Which biaxial strain in the (001) plane brings the volume per atom of Mg3BN3 (P4/mmm) to 11.00 Å³, within 0.03 Å³? The answer is sought with PET-OMat-S in UPET. Calculations are available only at the following settings: -2, -1, 0, +1 and +2 %.

The first run, at −2 %, gives 10.58 Å³. The value so far is too low. Since stretching a crystal usually gives it more volume, the next run moves to −1 %, which gives 10.75 Å³. The last step did not go far enough. At 0 % the result is 10.91 Å³. The linear estimate from the last two runs is about +0.6 %. We take +1 %, the nearest setting available, and obtain 11.07 Å³. Between the neighbouring settings 0 % and +1 % the result passes the target value of 11.00 Å³, but neither lies within the tolerance. The best available setting is +1 %, which gives 11.07 Å³. Interpolating linearly puts the target at about +0.6 %.